# Thickness of a film with (010) faces needed for HfWO4 (Cmmm) to reach a target density of states near the Fermi level

For HfWO4 (Cmmm), the thickness of a film with (010) faces was sought at which the density of states near the Fermi level equalled 0.385 states/eV per atom to within 0.004 states/eV per atom. All runs used r2SCAN in VASP 6.6.1. Runs were possible only at 3.5, 6.9, 10.4 and 13.9 Å.

The first run, at 6.9 Å, gave 0.397 states/eV per atom. This was too high. With only one run, the direction was not yet known, so a second run was made at 3.5 Å. It gave 0.388 states/eV per atom. The result met the target of 0.385 states/eV per atom within the tolerance, so no further runs were made.